We look for the strain along [010] under uniaxial stress that gives La3Al3N2O6 (Cm) a minimum direct gap of 2.392 eV, within 0.010 eV, using PBEsol calculations in VASP. The settings that can be run are -3, -1.5, 0, +1.5 and +3 %, and nothing in between.

The first run, at 0 %, gives 2.498 eV. At this point the result is too high, but one run cannot show the direction. A second run at -3 % yields 2.585 eV. Next, a linear estimate from the last two runs gives about +3.7 %, so the run is made at +3 %. It gives 2.389 eV. With this, the result is within the tolerance and we stop after three runs.